# Reaching a set transverse strain in NaLuC4 (Cm) by varying the strain along [100] under uniaxial stress

Which strain along [100] under uniaxial stress puts the transverse strain of NaLuC4 (Cm) at -0.32 %, within 0.06 %? Calculations with PBEsol in VASP 6.6.1 settle it. Runs are only available at -2, -1, +1 and +2 %.

Starting at -2 %: 0.63 %. A crystal that is stretched in one direction usually shrinks across it. With the current value too high, that points to +1 %, and the run there gives -0.30 %. That is within the tolerance, so the search stops here.